The task is to find, among 13 crystals of three elements, one with a minimum direct gap of 2.37 eV ± 0.20 eV. Candidates are calculated one after another with PBEsol in GPAW 26.7.0.

The mean atomic mass of each candidate is already known and is listed below.

```
candidate  structure  mean atomic mass (u)
Ca2BeF6         Immm                  22.6
TlAgI2        P4/mmm                 141.5
LiNbO3          R-3c                  29.6
Zn3Te2Se       I-4m2                  88.4
YInN2             Pm                  57.9
NaLi3H4         Pmmm                   6.0
SnSiO4          Ima2                  35.1
ZnGeP2         I-42d                  50.0
Na3GaF6        Fm-3m                  25.3
AlGa4As5          Cm                  68.0
AlCuS2          R-3m                  38.7
Mg2TiO4        I-42d                  22.9
Ag2SiTe3          Cc                 104.4
```

Earlier results for crystals of three elements show that those with a higher mean atomic mass mostly have a smaller minimum direct gap. This guides the choice of the next candidate.

The first candidate is AlGa4As5, with a minimum direct gap of 0.67 eV. The result lies below the target, which points to a lower mean atomic mass. The next candidate is SnSiO4, with 35.1 u, and it gives 2.51 eV. This crystal is the one that was looked for, so the search ends here.